# Which biaxial strain in the (0001) plane gives the wanted mean nearest-neighbour distance for Sb2Te3 (R-3m)

This search looks for the biaxial strain in the (0001) plane that gives Sb2Te3 (R-3m) a mean nearest-neighbour distance of 3.044 Å. The tolerance is 0.002 Å. Each run uses PET-MAD-S 1.6+D3(BJ) in UPET. The search is limited to -2, -1, 0, +1 and +2 %. Runs cannot be made at any other setting.

The opening run uses 0 %. It yields 3.025 Å. So far the result is too low. Since stretching a crystal usually moves its atoms apart, the search moves to +1 %. That run gives 3.034 Å. A linear estimate from the last two runs points to about +2.1 %. The closest setting that can be used is +2 %. The result there is 3.043 Å. This lies within the tolerance. The search took three runs.